The question is at which biaxial strain in its plane the electron affinity of B2PN (single layer) reaches 3.12 eV, within 0.02 eV. I answered it with r2SCAN calculations in the unnamed code. We can run the calculations at -3, -1.5, 0, +1.5 and +3 % and at no other setting.

The first run is at 0 % and gives 2.97 eV. This falls short of the target. A second run at -1.5 % is needed to see which way to move, and it gives 2.88 eV. Linearly, the last two runs point to about +2.5 %. The nearest setting is +3 %, and the calculation there gives 3.13 eV. That is within the tolerance, so the search stops here.